At which strain along [0001] under uniaxial stress does the volume per atom of TaNbN2 (P-6m2) come to 10.895 Å³, within 0.010 Å³? We find out with optB88-vdW in VASP. Our data set gives results at -2, -1, 0, +1 and +2 % only.

The first run, at 0 %, gives 10.960 Å³. Physics points the way here: stretching a crystal usually gives it more volume. With the value too high, we pick −1 %. The result is 10.890 Å³. The result is within the tolerance, so no further run is needed.